This section asks which pressure gives Al4In2Sb3N3 (P3m1) a volume per atom of 17.71 Å³, within 0.06 Å³. Each run is an r2SCAN+rVV10 calculation in VASP 6.6.1. We can run calculations at 0, 2, 4 and 6 GPa, and at no other settings.

The first run, at 0 GPa, gives 18.63 Å³. So far the value is too high. Since pressure lowers the volume per atom, the next run moves to the side that this points to, with 2 GPa, and gives 18.15 Å³.

A straight line through the last two runs reaches the target at about 3.8 GPa. The nearest available setting is 4 GPa, which gives 17.75 Å³. That is within the tolerance, so the search stops here.

The table below lists all of these runs in the order in which they were made.

| pressure (GPa) | volume per atom (Å³) |
|---|---|
| 0 | 18.63 |
| 2 | 18.15 |
| 4 | 17.75 |